## A target band gap among crystals that contain yttrium

Among 12 crystals that contain yttrium, one with a band gap of 6.084 eV, within 0.200 eV, is wanted. Calculations with PBEsol in ABINIT treat one candidate at a time.

The mean nearest-neighbour distance of each candidate has been calculated before. The table that follows reports these results.

| candidate | mean nearest-neighbour distance (Å) |
|---|---|
| Cs2YAgCl6 (Fm-3m) | 2.841 |
| YNbSi4 (I4/mmm) | 2.632 |
| Y2HfTiO7 (Cm) | 1.937 |
| LuYAl2O6 (Fm-3m) | 1.982 |
| YSe (rock salt) | 2.845 |
| YTaSe4 (P2/c) | 2.564 |
| LuYScAlO6 (R3) | 2.006 |
| YAl2GaO6 (R3) | 1.925 |
| LuYO3 (P3m1) | 2.228 |
| KYS2 (R-3m) | 2.843 |
| YPO4 (I4_1/amd) | 1.670 |
| YMg (CsCl type) | 3.256 |

Among crystals that contain yttrium, a larger mean nearest-neighbour distance has in earlier results mostly gone together with a smaller band gap. The search draws on this tendency.

We begin with YMg, which gives 0.000 eV.

The result falls short of the target. We therefore turn to YAl2GaO6, whose mean nearest-neighbour distance of 1.925 Å is smaller. Its value is 4.084 eV.

This is too low, so a crystal with a smaller mean nearest-neighbour distance comes next. It is YPO4, with a mean nearest-neighbour distance of 1.670 Å, and it gives 5.980 eV.

The tolerance is satisfied. The search ends with this crystal.